Sought: the share of O replaced by S that gives CaZnO2 (Pmmn) a volume per atom of 13.906 Å³, within 0.400 Å³. All runs were made with PBEsol in Quantum ESPRESSO. No settings other than 0, 25, 50, 75 and 100 % were considered in the calculations.

At 0 %, the first run yields 11.508 Å³.

The extreme setting used first gave too low a value. Consequently, only the settings on one side were left to be tried, and the run with 50 % followed, yielding 16.804 Å³.

The target is estimated at about 23 % by a straight line through the two latest runs. The nearest setting that can be used is 25 %, and it gives 13.729 Å³.

The target 13.906 Å³ is thereby reached within the tolerance, and no further runs were made.